This search determines the pressure that gives ZrTiO4 (P-4m2) a mean nearest-neighbour distance of 2.027 Å within 0.001 Å. Each run is a rigid-ion Morse calculation in LAMMPS. No runs can be made at settings other than 0, 2, 4 and 8 GPa.

At 4 GPa, the first calculation gives 2.014 Å. Since the result is too low and the direction of change is unknown from one point, a run at 0 GPa is added. It yields 2.005 Å. Fitting a straight line to the last two results puts the target near 9.8 GPa. The run is made at 8 GPa, the nearest available setting, giving 2.027 Å. This run is within the tolerance. No further settings are tried.